The aim is to find which of 10 crystals that contain germanium has a band gap of 0.437 eV, within 0.090 eV. The band gap is calculated with LDA in CP2K, one candidate at a time. For each candidate, the mean nearest-neighbour distance has been computed before. The following table lists these values.

```
candidate            mean nearest-neighbour distance (Å)
SiGe (NiAs type)                                   2.582
CaGe2 (P6_3mc)                                     2.651
ZnGa2GeO6 (P-6m2)                                  1.865
MgGeO3 (P4mm)                                      1.839
ZrGe2SnO6 (R3m)                                    1.982
GeTe2 (CdI2 type)                                  2.885
In2GeBi2Te7 (P-3m1)                                2.973
Si3Ge2SnN8 (C2)                                    1.758
SiGe2Sn (I-42d)                                    2.435
Si2Ge (I-4m2)                                      2.355
```

Among crystals that contain germanium, a larger mean nearest-neighbour distance has mostly gone together with a smaller band gap in earlier results, and the search uses this as a guide.

The search starts with GeTe2. Its calculated band gap is 0.000 eV. The result lies below the target, so the next choice is CaGe2, with a smaller mean nearest-neighbour distance of 2.651 Å. This gives 0.000 eV. To raise the value toward the target, we move to a smaller mean nearest-neighbour distance with SiGe2Sn, whose mean nearest-neighbour distance is 2.435 Å. Its result is 0.479 eV. The result falls within the tolerance, so this crystal is the one sought, found after three runs.